At what pressure does the minimum direct gap of HfPbSO2 (P4/mmm) reach 1.52 eV, within 0.01 eV? Calculations with PBE in Quantum ESPRESSO 7.5 are used to answer this. The available settings are limited to 0, 3, 6 and 12 GPa.

At 0 GPa, the first run yields 1.56 eV. With the extreme setting already giving too high a value, only settings in one direction are left to test. Next is 3 GPa, with a result of 1.52 eV. This run is within the tolerance, and the search concludes after two runs.